At which pressure does the lattice parameter a of Al6Co2Pt (P4/mmm) come to 4.1020 Å, within 0.0040 Å? I answered this with SevenNet-l3i5 calculations in SevenNet 0.13.0. The settings are limited to 0, 2, 4, 6 and 8 GPa, so any run has to use one of them.

At 0 GPa, the first run gave 4.1554 Å.

The value so far is too high. Since pressure usually shortens the lattice parameters, I moved to 2 GPa, which gave 4.1333 Å.

A straight line through the last two runs reaches the target at about 4.8 GPa. The nearest setting available is 4 GPa, and it gave 4.1135 Å.

Following a straight line through the last two runs leads to about 5.2 GPa. The nearest available setting, 6 GPa, gave 4.0955 Å.

This search ended without a match. 4 GPa and 6 GPa are next to each other among the available settings, and their results enclose 4.1020 Å, yet both fall outside the tolerance. I record 6 GPa as the closest, with 4.0955 Å. Interpolating linearly between them puts the target at about 5.3 GPa.

Here is the complete list of runs, in the sequence in which I made them:

```
pressure (GPa)	a (Å)
0	4.1554
2	4.1333
4	4.1135
6	4.0955
```